## Finding the biaxial strain in the (001) plane at which Rb2BrCl (P4/mmm) reaches a set density

Problem: at which biaxial strain in the (001) plane does the density of Rb2BrCl (P4/mmm) reach 3.36 g/cm³, within 0.01 g/cm³? Calculations with PBE in Quantum ESPRESSO answer this. Results can be obtained for -1.5, 0, +1.5 and +3 %, and for no other settings.

To begin, 0 % is tried, giving 3.45 g/cm³.

Next step: +1.5 %, chosen because the value is too high and stretching a crystal usually lowers its density. This run gives 3.36 g/cm³.

Here the result meets the target of 3.36 g/cm³ within the tolerance, and the search is finished.